**Targeting a prescribed mean nearest-neighbour distance of LaPd2Ge2 (I4/mmm) via the shear strain between [100] and [001]**

Objective: the shear strain between [100] and [001] at which LaPd2Ge2 (I4/mmm) has a mean nearest-neighbour distance of 2.713 Å, to within 0.003 Å. Method: PBE as implemented in CP2K. Calculations are available only at the following settings: 0, +2.25, +4.5 and +6.75 %.

The search starts at 0 %, giving 2.721 Å. With the first result, obtained at the end of the range, exceeding the target, the remaining candidates all lie on one side. +4.5 % follows and yields 2.691 Å. A straight line through the last two runs reaches the target at about +1.2 %. The nearest available setting, +2.25 %, gives 2.708 Å. No available setting reproduces 2.713 Å within the tolerance. The results for 0 % and +2.25 %, which are neighbours, lie on either side of it. Of the two, +2.25 % is closer, at 2.708 Å. A linear estimate between them gives about +1.4 %.